### Searching crystals with the rutile structure for a wanted lattice parameter c

I looked for a lattice parameter c of 3.847 Å, within 0.020 Å, among 9 crystals with the rutile structure. Each candidate was calculated in turn, using revTPSS in VASP 6.6.1.

These are the known mean atomic masses of the candidates:

| candidate | mean atomic mass (u) |
|---|---|
| GeO2 | 34.9 |
| HfO2 | 70.2 |
| SiO2 | 20.0 |
| ZrO2 | 41.1 |
| TiO2 | 26.6 |
| IrO2 | 74.7 |
| NbO2 | 41.6 |
| RuSe2 | 86.3 |
| WO2 | 71.9 |

Earlier results for crystals with the rutile structure show that those with a higher mean atomic mass mostly have a larger lattice parameter c. I used that to pick the next candidate.

First up was HfO2. The result was 3.217 Å.

That falls short. A crystal with a higher mean atomic mass should help, so I ran RuSe2, whose mean atomic mass is 86.3 u. It gave 3.840 Å.

RuSe2 comes out at 3.840 Å, which meets the target. That took two runs.